Exercise: at which pressure does the volume per atom of SiGe3 (P-4m2) reach 21.95 Å³, within 0.10 Å³? We answer this with calculations using PBEsol in GPAW 26.7.0. The allowed settings are 0, 2, 4, 6 and 8 GPa. We cannot run a calculation at any other setting.

At 0 GPa, the first calculation gives 22.18 Å³. The value so far is too high. We know that pressure lowers the volume per atom. So the next setting is 4 GPa, on the side this points to. It gives 21.15 Å³.

Between 0 GPa and 4 GPa the value passes the target. We run at 2 GPa and get 21.63 Å³. The settings 0 GPa and 2 GPa are neighbours. The target 21.95 Å³ lies between their results, but neither result is within the tolerance. The closest is 0 GPa, with 22.18 Å³. A straight line between the two results reaches the target at about 0.8 GPa.